This search looks among 10 crystals of space group P4/mmm for one whose shear modulus equals 112 GPa, within 3 GPa. Candidates are calculated one after the other with MACE-MPA-0 in MACE 0.3.16.

For each candidate, the volume per atom is already known from previous calculations and is listed below.

| candidate | volume per atom (Å³) |
|---|---|
| CaCuO2 | 12.1 |
| TaMoC2 | 10.9 |
| InSb2BrO4 | 16.0 |
| MnGe3TeSe3 | 23.0 |
| Mn2TeSe | 22.1 |
| CoPt | 13.5 |
| MnFe2Ni9 | 11.3 |
| HfTaSi2 | 17.7 |
| FeGe2 | 14.5 |
| Ti2GePbO6 | 12.2 |

The choice of candidates is guided by earlier results for crystals of space group P4/mmm: there, a larger volume per atom mostly comes with a lower shear modulus.

The first calculation is for HfTaSi2. Its shear modulus comes out as 72 GPa.

To bring the value up, the next candidate should have a smaller volume per atom. The choice is CoPt, at 13.5 Å³, which gives 112 GPa.

This crystal is the one that was looked for, so the search ends here.